### Which of the crystals that contain magnesium meets a target band gap

To find a band gap of 3.4 eV, within 0.2 eV, among 11 crystals that contain magnesium, we evaluate the candidates one at a time with LDA in Quantum ESPRESSO. For each candidate, earlier calculations already provide the volume per atom. The following table summarises these values.

| candidate | volume per atom (Å³) |
|---|---|
| SrMg2As2 (P-3m1) | 23.8 |
| MgO (zinc blende) | 11.5 |
| Mg3Sb (Cu3Au type) | 21.5 |
| MgH2 (rutile) | 9.7 |
| MgTiO3 (P4mm) | 11.7 |
| MgGeO3 (R-3) | 9.5 |
| MgCd (P4/mmm) | 19.7 |
| Mg2AgAuSb2 (P-4m2) | 21.8 |
| Mg3CdSe4 (P-43m) | 25.8 |
| Mg4Se3O (Pm-3m) | 17.4 |
| Sr2MgSO6 (Fm-3m) | 10.2 |

Among crystals that contain magnesium, a larger volume per atom mostly goes with a smaller band gap, as earlier results show. The search uses this to pick candidates.

A calculation for Mg4Se3O, the first candidate, yields 1.5 eV. Too low, so we pick a crystal with a smaller volume per atom. The choice is MgH2, at 9.7 Å³, which gives 3.4 eV. The search therefore ends with this crystal, after two runs.